We have 11 crystals that contain scandium, and we want to find one with an effective electron mass of 0.722 mₑ, within 0.030 mₑ. The effective electron mass is calculated with LDA in the unnamed plane-wave code, one candidate at a time. The table below lists the band gap of each candidate, known from earlier calculations.

| candidate | band gap (eV) |
|---|---|
| ScAlGa2S6 (R3) | 1.27 |
| LaScAl2O6 (P4/mmm) | 2.00 |
| ScGaIn2O6 (R3) | 2.60 |
| ScInN2 (P-3m1) | 1.23 |
| Y2ScGaN4 (R-3m) | 0.45 |
| YSc2In2N5 (Imm2) | 0.91 |
| LuScAl2O6 (I-42m) | 3.00 |
| SrSc2TiO6 (R32) | 2.30 |
| ScAl2GaO6 (R3) | 4.71 |
| ScAlIn2O6 (Cm) | 2.52 |
| ScAlO3 (R-3c) | 4.03 |

When we choose among the candidates, a pattern from earlier results helps. In crystals that contain scandium, those with a larger band gap mostly also have a larger effective electron mass.

The first candidate is LuScAl2O6. Its effective electron mass comes out as 1.122 mₑ. To bring the value down, a crystal with a smaller band gap is needed. SrSc2TiO6, with a band gap of 2.30 eV, gives 1.055 mₑ. The result is above the target. Moving to a smaller band gap leads to ScInN2, whose band gap is 1.23 eV. The calculation gives 0.187 mₑ. A linear estimate from the last two results suggests a band gap of about 1.89 eV. Among the crystals still left, LaScAl2O6 is nearest, at 2.00 eV. Its result is 0.724 mₑ. LaScAl2O6 meets the target with 0.724 mₑ. The search took four runs.